At which strain along [100] under uniaxial stress does the volume per atom of Sc4Al3GaN8 (Pm) come to 10.06 Å³ within 0.01 Å³? This was determined from a series of PBEsol calculations performed with VASP. Runs are available at -2, -1, 0, +1 and +2 % and at no other settings.

The first run, at 0 %, gives 10.00 Å³. The current value is too low. As stretching a crystal usually gives it more volume, the appropriate next setting is +2 %, and this yields 10.12 Å³. A straight line through the last two runs reaches the target at about +1.0 %. The nearest available setting is +1 %, which gives 10.06 Å³. With the target of 10.06 Å³ now matched within the tolerance, the search ends after three runs.